A prescribed volume per atom for ScZnInO4 (R3m) and the biaxial strain in the (0001) plane required to reach it

The following question is considered: at which biaxial strain in the (0001) plane is a volume per atom of 12.58 Å³ obtained for ScZnInO4 (R3m), within 0.03 Å³? It is answered by calculations with WC in SIESTA. The settings open to calculation are restricted to -2, -1, 0, +1 and +2 %.

The first run, at 0 %, gives 12.64 Å³. The value obtained so far is too high. Since stretching a crystal usually gives it more volume, the next run is made at −2 %, which gives 12.34 Å³. With the target enclosed by the runs at −2 % and 0 %, the intermediate setting −1 % is chosen next. It gives 12.50 Å³. Between −1 % and 0 %, which are adjacent among the available settings, the result passes through the target of 12.58 Å³. Neither setting, however, gives a value within the tolerance. The nearest value, 12.64 Å³, is found at 0 %, and a straight line between the two results meets the target at about −0.4 %.